The task is to find, among 11 crystals that contain gallium, one with a formation energy of -1.7616 eV/atom, to within 0.0900 eV/atom. Each candidate needs its own r2SCAN calculation in VASP.

The following table shows, for each candidate, the mean nearest-neighbour distance that earlier calculations report.

```
candidate           mean nearest-neighbour distance (Å)
Ga3InSb3As (Amm2)                                2.6205
LaGa5Co (P4/mmm)                                 2.6508
AlGa4SbAs4 (Cm)                                  2.4721
LaSc6GaN8 (C2/m)                                 2.1611
MgGa2O4 (spinel)                                 1.9768
Al3GaPN3 (Cm)                                    1.9589
Li2MgGa (P6_3/mmc)                               2.6874
Ga3InSb4 (Pm-3m)                                 2.9204
RbHf2GaO6 (P4/mmm)                               2.0631
GaIn5As2P4 (P1)                                  2.4944
Ga2GeS (I-42d)                                   2.4198
```

We pick candidates with a simple rule that holds for crystals that contain gallium: a larger mean nearest-neighbour distance usually comes with a higher formation energy.

The first candidate is RbHf2GaO6, and its formation energy comes out as -2.9277 eV/atom.

That is too low, so the next candidate has a larger mean nearest-neighbour distance: Ga2GeS, with 2.4198 Å. It gives -0.3787 eV/atom.

The last two points suggest, on a straight line, a mean nearest-neighbour distance of roughly 2.2263 Å. Among the remaining crystals LaSc6GaN8 is closest, at 2.1611 Å. Its result is -1.7460 eV/atom.

The value is close enough to -1.7616 eV/atom, so this crystal is the answer.